This search targets a band gap of 2.46 eV, within 0.01 eV, for Mg5Zn3O8 (R3m). The variable is the biaxial strain in the (0001) plane, and PBEsol calculations in the unnamed code supply each value. We restrict the runs to -2.25, -1.5, -0.75 and 0 %, and no intermediate settings are computed.

The first run, at 0 %, gives 2.37 eV. Because the opening run already sits at the end of the range and falls short of the target, the search can only continue in one direction. The next run uses −0.75 % and yields 2.40 eV. A straight line through the last two runs reaches the target at about −2.25 %. The nearest available setting is −2.25 %, and it gives 2.46 eV. With this result inside the tolerance, the search concludes.